# PdPt3SiGe3 (Pm): finding the biaxial strain in the (010) plane for a given strain normal to the plane

For PdPt3SiGe3 (Pm), which biaxial strain in the (010) plane gives a strain normal to the plane of -0.9 %, within 0.2 %? Each run is a PBEsol calculation in VASP 6.6.1. Runs can be made only at -1.6, -0.8, +0.8 and +1.6 %. Settings in between cannot be run.

The first run is at +1.6 %. It gives -1.9 %.

Because a crystal that is stretched in a plane usually gets thinner across it and the current value is too low, the next setting to try is -0.8 %. This yields 1.0 %.

A straight line through the last two runs reaches the target at about +0.77 %. The nearest available setting is +0.8 %. It gives -1.0 %.

The result is close enough to the target -0.9 %. No further run is needed.